The search covers 14 crystals that contain phosphorus and seeks a band gap of 1.413 eV, within 0.060 eV. Each step is one r2SCAN+D4 calculation in VASP. Relaxation of the structures was done first, with PBE.

The table lists the known mean atomic mass of each candidate.

```
candidate      structure  mean atomic mass (u)
GaInP2               R3m                  61.6
Al2AsP               R3m                  40.0
GaInP2                Cm                  61.6
AlB2P3            Cmc2_1                  23.6
Al3GaSbAs2P         Amm2                  56.7
InP          zinc blende                  72.9
GaIn3As2P2         P-4m2                  78.2
AlGaPN              P3m1                  35.4
AlIn7As6P2            Pm                  83.9
In2AsP             P-4m2                  83.9
Al3GaP4            P-43m                  34.3
GaInAsP             P3m1                  72.6
CaGa2P2         P6_3/mmc                  48.3
In4AsP3            P-43m                  78.4
```

Since earlier results for crystals that contain phosphorus mostly pair a higher mean atomic mass with a smaller band gap, the search is guided by the mean atomic mass.

1. AlIn7As6P2 is calculated first and gives 0.326 eV.
2. Too low, so next a crystal with a lower mean atomic mass: CaGa2P2, at 48.3 u. It gives 0.474 eV.
3. To raise the result, the next crystal has a lower mean atomic mass: AlB2P3, 23.6 u, giving 1.374 eV.

That is the crystal we were looking for, found after three runs.